Which of 8 crystals of space group R-3 has a minimum direct gap of 3.61 eV, within 0.10 eV? We calculate the minimum direct gap one candidate at a time with optB88-vdW in SIESTA.

Known values of the formation energy, from earlier calculations, are as follows:

| candidate | formation energy (eV/atom) |
|---|---|
| TiZnO3 | -2.7713 |
| SiSn3O8 | -1.9528 |
| MgGeO3 | -2.3262 |
| LiBiO3 | -1.2987 |
| Li2MoGeO6 | -2.1252 |
| NaBiO3 | -1.2717 |
| CdTiO3 | -2.6355 |
| CaTiO3 | -3.5462 |

Earlier results for crystals of space group R-3 show that those with a higher formation energy mostly have a smaller minimum direct gap. This guides the choice of candidates.

1. Starting with SiSn3O8, we obtain 0.70 eV.
2. Too low. The next choice is CaTiO3, whose formation energy of -3.5462 eV/atom is lower, and its result is 3.67 eV.

With this, the crystal that was looked for is found.